## Finding a wanted density of states near the Fermi level among films with (100) faces

Target: a density of states near the Fermi level of 0.200 states/eV per atom, within 0.040 states/eV per atom. Candidates: 13 films with (100) faces. Each is calculated with r2SCAN in the unnamed code, one at a time.

The table below lists the mean nearest-neighbour distance of each candidate from earlier calculations.

```
candidate        crystal structure                    film  mean nearest-neighbour distance (Å)
Al4CoNiRu2(100)             I4/mmm                   4.2 Å                                2.444
ThAu2Si2(100)               I4/mmm                   4.3 Å                                2.613
LaYMg4Zn4(100)                   –   9 Å, Y at the surface                                2.716
RuB2(100)                     Pmmn                  18.5 Å                                1.912
BaPtSi3(100)                  I4mm                   6.6 Å                                2.623
Hf2TiN3(100)                P2_1/m                  16.2 Å                                2.133
LaMg4ScZn4(100)                  –  9 Å, Sc at the surface                                2.692
ThOsSi3(100)                  I4mm                   8.4 Å                                2.499
LaMg2Zn2(100)                    –  9 Å, La at the surface                                2.733
Li2InSbSe4(100)              I-4m2                  13.9 Å                                2.697
YPd2Ge2(100)                I4/mmm                   8.4 Å                                2.575
Nb8Sn(100)                  I4/mmm                   9.8 Å                                2.735
Ta6Nb(100)                    C2/m                  10.3 Å                                2.764
```

Among films with (100) faces, earlier results link a larger mean nearest-neighbour distance to a higher density of states near the Fermi level in most cases. We use this to choose.

The search begins with Hf2TiN3(100). The calculated density of states near the Fermi level is 0.394 states/eV per atom.

The value is above the target, so we pick a smaller mean nearest-neighbour distance. RuB2(100) has 1.912 Å and gives 0.226 states/eV per atom.

The result for RuB2(100), 0.226 states/eV per atom, lies within tolerance of the target. The search ends here.